Tuning MgCd3Te2S2 (R3m) to a target minimum direct gap by way of the thickness of a film with (11-20) faces

For MgCd3Te2S2 (R3m), the thickness of a film with (11-20) faces is varied until the minimum direct gap is 2.14 eV within 0.05 eV. Each run is an r2SCAN calculation in VASP 6.6.1. Relaxation was done separately, with PBEsol, ahead of these calculations. Calculations are available at 4.3, 6.5, 8.7 and 10.8 Å and at no other settings.

Starting at 8.7 Å: 2.00 eV. The result lies below the target, so a second run at 6.5 Å is needed to find the direction. It gives 2.13 eV. This is within the tolerance, so the search ends.